**Finding the biaxial strain in the (0001) plane that gives Mg2Zn5CdO8 (R3m) a chosen volume per atom**

This section looks for the biaxial strain in the (0001) plane at which the volume per atom of Mg2Zn5CdO8 (R3m) comes to 13.14 Å³ (to within 0.02 Å³). The calculations use PBE in SIESTA 5.4.2. A run may be requested at -0.75, 0, +0.75 and +1.5 %, but not at any other setting.

The search starts at 0 %. The result there is 12.90 Å³. As things stand the result is too low. We know that stretching a crystal usually gives it more volume, and this points towards +0.75 %. That setting gives 13.02 Å³. A linear estimate from the last two runs puts the target at roughly +1.50 %. We therefore run at +1.5 %, the closest available setting, and obtain 13.14 Å³. This is within the tolerance of the target, and the search is complete.